Which of 11 crystals of space group Cm that contain sulfur has a formation energy of -0.905 eV/atom, within 0.040 eV/atom? To answer this, the formation energy was calculated one candidate at a time using optB88-vdW in CP2K.

The table below gives the volume per atom for each candidate, taken from earlier calculations.

| candidate | volume per atom (Å³) |
|---|---|
| HfPt2TeSe2S3 | 23.221 |
| Zn2Cd2SeS3 | 23.977 |
| Bi3SbTe4S2 | 32.758 |
| Cd6TeSeS4 | 23.009 |
| W3Te5S | 26.027 |
| Zn3CdSeS3 | 22.589 |
| HfMoS4 | 19.907 |
| ZrMoS4 | 20.136 |
| HfPt2TeSe3S2 | 23.701 |
| Bi3SbSe4S2 | 28.731 |
| NbMoSe2S2 | 20.423 |

Since earlier results for crystals of space group Cm that contain sulfur show that a larger volume per atom generally comes with a higher formation energy, this was used as a guide in the search. Starting with HfPt2TeSe3S2, the formation energy comes out as -0.728 eV/atom. Because the last result is too high, NbMoSe2S2 was taken next, as its volume per atom of 20.423 Å³ is smaller, and the calculation gives -0.959 eV/atom. This is too low, so the next candidate should have a larger volume per atom: Zn3CdSeS3, with a volume per atom of 22.589 Å³, which gives -0.847 eV/atom. Because none of the untried candidates has a volume per atom between 20.423 Å³ and 22.589 Å³, which is where the results and the search rule place the wanted crystal, we stopped after three runs. The closest value belonged to NbMoSe2S2, namely -0.959 eV/atom.